Aim: find the biaxial strain in the (11-20) plane at which GaInN2 (P3m1) has a volume per atom of 13.41 Å³ (tolerance 0.05 Å³). Method: AM05, run in SIESTA 5.4.2. We are restricted to -3, -1.5, 0, +1.5 and +3 %. Any other setting cannot be run.

First run at 0 %: 13.63 Å³. −1.5 % next, because the value is too high and stretching a crystal usually gives it more volume. Result: 13.40 Å³. Inside the tolerance, so search finished. Total: two runs. For exactly 13.41 Å³, interpolation between the runs gives a setting of about −1.43 %.